**Which of the crystals that contain cadmium meets the effective hole mass target**

Among 13 crystals that contain cadmium, one with an effective hole mass of 0.256 mₑ, within 0.010 mₑ, is sought. Each candidate gets its own r2SCAN calculation in GPAW 26.7.0. These calculations use structures previously relaxed with PBEsol. Each candidate and its minimum direct gap, computed earlier:

| candidate | structure | minimum direct gap (eV) |
|---|---|---|
| MgCd3Te2Se2 | Pm | 1.00 |
| CdTe | wurtzite | 1.30 |
| MgCdTe2 | P3m1 | 1.91 |
| CdS | wurtzite | 1.65 |
| Mg3Zn2CdSe6 | P3m1 | 1.88 |
| Ga2CdS4 | I-4 | 2.82 |
| MgCd3Se2S2 | P3m1 | 1.53 |
| BeCd3SeS3 | P3m1 | 1.49 |
| CdSe | wurtzite | 1.13 |
| GaCd2AgTe4 | I-42m | 0.97 |
| Cd3HgTe2Se2 | Pm | 0.39 |
| MgCd2Te3 | P3m1 | 1.66 |
| HgCdTe2 | P3m1 | 0.34 |

Earlier results for crystals that contain cadmium show that those with a larger minimum direct gap mostly have a larger effective hole mass. This guides the choice. A first calculation for Mg3Zn2CdSe6 gives 0.508 mₑ. That is too high, so the next candidate should have a smaller minimum direct gap: Cd3HgTe2Se2, with 0.39 eV, which gives 0.153 mₑ. Linear estimate from the last two results: a minimum direct gap of about 0.82 eV. Next is GaCd2AgTe4 (0.97 eV), the closest left, with 0.220 mₑ. Following a straight line through the last two results, a minimum direct gap of about 1.28 eV should fit. CdTe, with 1.30 eV, is the nearest remaining and gives 0.251 mₑ. Found after four runs: this crystal is within the tolerance of the target value.